The aim was to find the pressure at which the lattice parameter a of Ti2Pt3Ir3B2 (P4mm) reached 3.8633 Å, within 0.0040 Å. Calculations with MACE-MPA-0 in MACE 0.3.16 were used. Runs were possible only at 0, 3, 6 and 12 GPa.

Run 1 was made at 0 GPa and gave 3.8951 Å.

It is known that pressure usually shortens the lattice parameters. Because the current value was too high, 6 GPa was chosen next. It gave 3.8712 Å.

The direction was right, the step too small. The next run, at 12 GPa, gave 3.8519 Å.

Results for the neighbouring settings 6 GPa and 12 GPa fell on either side of 3.8633 Å, both outside the tolerance, so no setting was found. Interpolating linearly gave about 8.5 GPa. The closest run was 6 GPa, with 3.8712 Å.